## Searching crystals that contain lead for a target bulk modulus

Goal: find among 9 crystals that contain lead one with a bulk modulus of 127 GPa within 4 GPa. Candidates are calculated one after another using PBE+D3(BJ) in the unnamed plane-wave code. Earlier calculations give the mean nearest-neighbour distance for every candidate. These values are listed here.

| candidate | structure | mean nearest-neighbour distance (Å) |
|---|---|---|
| MnPbI4 | R-3m | 3.07 |
| CaPb3I8 | P-3m1 | 3.17 |
| SnPb3O4 | I4mm | 2.26 |
| GePbF8 | C2/m | 1.90 |
| SiPbS4 | P-4m2 | 2.34 |
| ZnPbI4 | R-3m | 3.05 |
| PbGeO3 | Cmcm | 2.06 |
| SiPbO3 | Cmcm | 1.96 |
| Sn3PbO4 | I4mm | 2.25 |

The search relies on earlier results for crystals that contain lead. In these, the bulk modulus is mostly lower where the mean nearest-neighbour distance is larger.

First: SnPb3O4. Result: 33 GPa. Too low. So the next pick has a smaller mean nearest-neighbour distance. SiPbO3, with 1.96 Å, gives 130 GPa. This is the crystal the search was for. The search ends.